Which of 14 crystals that contain bismuth has a minimum direct gap of 1.200 eV, within 0.070 eV? The minimum direct gap is calculated for one candidate at a time with PBE+D3(BJ) in VASP 6.6.1. For each candidate, the volume per atom has already been calculated. The values are as follows.

```
candidate,structure,volume per atom (Å³)
InBiSe3,P2_1/m,26.62
Bi2Sb2Se3S3,R3m,25.91
Bi2S2ICl,Pmn2_1,27.51
ScBi2SbTe6,R3m,31.87
Bi2SeO2,R-3m,20.20
AuBiH4O4,P2/m,11.50
BiSbS3,R3m,24.52
Cu2BiSbS4,P2_1/m,20.75
Bi2IBrO2,P4mm,22.69
Bi2Se2ICl,Pmn2_1,29.89
Bi3SbTe5Se,Pm,32.24
AlBiO3,P3m1,13.24
Bi2TeSeO,R3m,24.83
InBi2SbSe6,R3m,26.89
```

The choice is guided by earlier results for crystals that contain bismuth, in which a larger volume per atom is mostly accompanied by a smaller minimum direct gap.

1. The search begins with ScBi2SbTe6, which gives 0.454 eV.
2. With the result below the target, Bi2Sb2Se3S3 follows, having a volume per atom of 25.91 Å³, which is smaller. Its result is 0.315 eV.
3. Bi2Sb2Se3S3 does not follow the expected tendency: its result moves away from the target, so factors other than the volume per atom play a part. With the result below the target, Bi2SeO2 follows, having a volume per atom of 20.20 Å³, which is smaller. Its result is 1.558 eV.
4. A linear estimate from the last two results places the target near a volume per atom of 21.84 Å³. The closest remaining candidate is Bi2IBrO2, at 22.69 Å³, which yields 2.007 eV.
5. The value for Bi2IBrO2 departs from the target rather than approaching it, so the volume per atom is only a partial guide. With the result above the target, Bi2TeSeO follows, having a volume per atom of 24.83 Å³, which is larger. Its result is 1.156 eV.

That result is within the tolerance, and this crystal is therefore the one sought.